Finding the biaxial strain in the (11-20) plane at which Ti2NbAlRu4 (R-3m) reaches the wanted mean nearest-neighbour distance

The question is at which biaxial strain in the (11-20) plane the mean nearest-neighbour distance of Ti2NbAlRu4 (R-3m) reaches 2.6495 Å, within 0.0020 Å. I answer it with PET-OMat-S calculations in UPET 0.3.1. The available runs cover -0.8, 0, +0.8 and +1.6 %, with nothing in between.

At 0 %, the first run comes out at 2.6299 Å.

At this point the result is too low, and stretching a crystal usually moves its atoms apart. That points to +1.6 %, and the run there gives 2.6492 Å.

This meets the target 2.6495 Å within the tolerance, so no further runs are needed.